Which of 9 films with (010) faces has a minimum direct gap of 4.92 eV, within 0.09 eV? Candidates are calculated one after another with HSE06 in the unnamed plane-wave code. Values of mean nearest-neighbour distance already calculated for the candidates are collected in the following table.

```
candidate          crystal structure    film  mean nearest-neighbour distance (Å)
Mg2Cd3Te3Se2(010)                 Cm   4.5 Å                                 2.60
SrW2O6(010)                     C2/m   8.8 Å                                 1.91
Zn4CdTeSe4(010)                 Imm2   4.1 Å                                 2.43
SrN6(010)                       Fddd  11.5 Å                                 1.37
ZnCd2Hg2S5(010)                   Cm   6.1 Å                                 2.42
CdSiN2(010)                   Pna2_1  10.0 Å                                 1.83
MgSn2Pb2Se5(010)                Imm2  12.0 Å                                 2.75
La2SeNF(010)                    C2/m   8.1 Å                                 2.40
NbGaO4(010)                     P2/c  16.7 Å                                 1.89
```

Among films with (010) faces, a larger mean nearest-neighbour distance has mostly been found together with a smaller minimum direct gap in earlier calculations, and the search is guided accordingly. Mg2Cd3Te3Se2(010) is calculated first, giving 3.15 eV. The result is too low. NbGaO4(010), whose mean nearest-neighbour distance is smaller at 1.89 Å, follows and gives 4.51 eV. A linear estimate from the last two results places the target near a mean nearest-neighbour distance of 1.68 Å. The closest remaining candidate, CdSiN2(010) at 1.83 Å, yields 2.94 eV. The value for CdSiN2(010) departs from the target despite the rule of thumb, indicating that the mean nearest-neighbour distance is not decisive by itself. The search proceeds. Since the value is too low, SrN6(010) is calculated next for its smaller mean nearest-neighbour distance of 1.37 Å. The result is 4.94 eV. This crystal is therefore the one that was sought, and the search ends.